### Matching a required minimum direct gap within a set of crystals of space group Pmm2

Candidates: 11 crystals of space group Pmm2. Wanted: a minimum direct gap of 2.0 eV, allowing 0.1 eV. Each is calculated in turn with PBEsol in Quantum ESPRESSO 7.5.

From previous calculations, the volume per atom of each candidate is as follows.

```
candidate   volume per atom (Å³)
MgZnPI                     27.27
BaTiTe2H2                  19.29
BaSrHfTiO6                 13.27
AlGa5As3P3                 21.38
Sr2NbBiO6                  16.64
LiHf2AlO6                  12.62
Sr2ZrHfO6                  14.02
GaInAsP                    23.87
BaZr2PbO6                  14.57
NaLiTa2O6                  12.34
TaNbO5                     13.83
```

Past results for crystals of space group Pmm2: where the volume per atom is larger, the minimum direct gap is mostly smaller. Choosing candidates on that basis. The first crystal calculated is BaZr2PbO6, giving 3.5 eV. Going to a larger volume per atom because the value is too high: AlGa5As3P3, volume per atom 21.38 Å³, result 1.2 eV. Linear estimate from the last two results: target near a volume per atom of 19.01 Å³. Closest remaining candidate is BaTiTe2H2 (19.29 Å³). Result: 0.2 eV. The result for BaTiTe2H2 runs counter to the rule and away from the target, which shows the volume per atom is not all that matters. The search goes on. Result below target. Next candidate Sr2NbBiO6, whose volume per atom of 16.64 Å³ is smaller. It gives 2.0 eV. Match found: this is the crystal that was looked for. Search closed.